Adjusting the strain along [010] under uniaxial stress until CuIrWMo (Pmm2) has the required density

Which strain along [010] under uniaxial stress puts the density of CuIrWMo (Pmm2) at 15.342 g/cm³, within 0.010 g/cm³? Calculations with r2SCAN in VASP 6.6.1 settle it. Runs are only available at -1, 0, +1 and +2 %.

The first run, at 0 %, gives 15.491 g/cm³. So far the result is too high. Because stretching a crystal usually lowers its density, the setting moves to +1 %, which gives 15.419 g/cm³. Drawing a straight line through the last two results gives about +2.1 %. At +2 %, the closest setting, the result is 15.344 g/cm³. That is close enough, so the search stops after three runs.